## A search over pressure for a given lattice parameter c in La4TiAs4C (P-6m2)

We want to find the pressure at which La4TiAs4C (P-6m2) has a lattice parameter c of 4.19 Å, within 0.01 Å. The runs are done with PET-OMat-S, using UPET. It is worth stating the constraint explicitly: the only settings available for runs are 0, 2, 4 and 6 GPa.

We begin at 0 GPa and obtain 4.26 Å. The value so far is too high. Since pressure usually shortens the lattice parameters, the next setting should lie on the side this indicates, and so we take 2 GPa, which gives 4.19 Å. This result is within the tolerance, so the search is finished.